Searching lead-doped crystals for a target substitution energy

This page records a search among 12 lead-doped crystals for a substitution energy of 0.828 eV (tolerance 0.200 eV). Calculations were done one by one with PBE in VASP.

I collected the distance to the site's neighbours of the candidates from earlier calculations in this table:

| candidate | crystal structure | defect | mean distance to neighbours (Å) |
|---|---|---|---|
| Ta2Ag2Te3S3 | Amm2 | Pb-doped, cell of 30 atoms | 2.82 |
| In2SbP | R3m | Pb-doped, cell of 28 atoms | 2.89 |
| HfSnO4 | Pmn2_1 | Pb-doped, cell of 24 atoms | 2.18 |
| TaP | WC type | Pb-doped, cell of 36 atoms | 2.71 |
| PdPt | R-3m | Pb-doped, cell of 32 atoms | 2.84 |
| AlInP2 | Cm | Pb-doped, cell of 32 atoms | 2.70 |
| WMoSi3Ge | P4mm | Pb-doped, cell of 24 atoms | 2.80 |
| Sc2AlInN4 | C2/m | Pb-doped, cell of 32 atoms | 2.41 |
| Tl6BiSb5 | P-4m2 | Pb-doped, cell of 24 atoms | 3.00 |
| NaBiTe2 | R-3m | Pb-doped, cell of 28 atoms | 3.24 |
| ScAlN2 | C2/m | Pb-doped, cell of 24 atoms | 2.40 |
| Sc2InN3 | P-3m1 | Pb-doped, cell of 36 atoms | 2.42 |

I chose the next candidate using a trend from earlier results for lead-doped crystals: where the distance to the site's neighbours is larger, the substitution energy is mostly lower. First candidate: Pb-doped WMoSi3Ge, with 2.765 eV. To bring the value down I chose Pb-doped Tl6BiSb5, with a larger distance to the site's neighbours (3.00 Å). It gives 0.076 eV. By a straight line through the two latest results, the target lies near a distance to the site's neighbours of 2.94 Å. So next is Pb-doped In2SbP, at 2.89 Å: 0.841 eV. This is the crystal I was looking for, so the search ends here.